# Searching among crystals of three elements for a given elastic constant C44

Among 13 crystals of three elements, which one has an elastic constant C44 equal to 35 GPa, to within 4 GPa? We answer this by calculating the elastic constant C44 of candidates in turn, using SevenNet-l3i5 in SevenNet. For each candidate the volume per atom has been calculated before, and the values are listed in the table.

| candidate | volume per atom (Å³) |
|---|---|
| Fe3Co4Ni (P-6m2) | 11.265 |
| MgHg2Te3 (I-4m2) | 36.332 |
| TiTaO4 (I-4m2) | 12.634 |
| ZrAlN2 (P-3m1) | 10.912 |
| Y2AuO4 (I4/mmm) | 14.013 |
| Fe6CoPt (P4/mmm) | 12.113 |
| NaAlSi (P4/nmm) | 20.811 |
| FeNiIr2 (P4/mmm) | 12.696 |
| Zr3Ta2C5 (P-6m2) | 12.934 |
| Co3PdSi4 (R3) | 11.747 |
| Ir6GePb (P-6m2) | 15.641 |
| PbGeO3 (R3c) | 11.827 |
| AgReO4 (I4_1/a) | 15.149 |

For crystals of three elements, earlier results indicate that the elastic constant C44 is mostly lower where the volume per atom is larger. We let this steer the search.

For the first candidate, Zr3Ta2C5, we obtain an elastic constant C44 of 6 GPa. The target has not been reached, and so the next choice is ZrAlN2, with a smaller volume per atom (10.912 Å³). This gives 36 GPa. This is the crystal that meets the target of 35 GPa, and we stop after two runs.